Our goal: tune the biaxial strain in the (11-20) plane until the volume per atom of Os4Si3Ge (R3) comes to 13.9 Å³, to within 0.1 Å³. Each run is a PBEsol calculation done in GPAW 26.7.0. The settings we can run are -3, -1.5, 0, +1.5 and +3 %, and those are the only ones available to us.

At 0 %, our first calculation comes out at 13.6 Å³. The result is too low. It helps to recall that stretching a crystal usually gives it more volume. Following that, we try +3 %, which gives 14.2 Å³. A straight line through the two most recent points crosses the target at about +1.5 %. Running at the nearest setting, +1.5 %, gives 13.9 Å³. This is close enough to 13.9 Å³, and we can stop after three runs.